We want the volume per atom of Ti4CN3 (Cmmm) to be 9.72 Å³, within 0.01 Å³, and vary the biaxial strain in the (100) plane to get there. The calculations use PBE in Quantum ESPRESSO. The calculations are limited to -1, -0.5, 0, +0.5 and +1 %, and no other settings are possible.

The first run, at −1 %, gives 9.58 Å³. So far the result is too low. From physics we know that stretching a crystal usually gives it more volume. Following that, the next run is at 0 %, which gives 9.72 Å³. The result falls within the tolerance. No further runs are needed.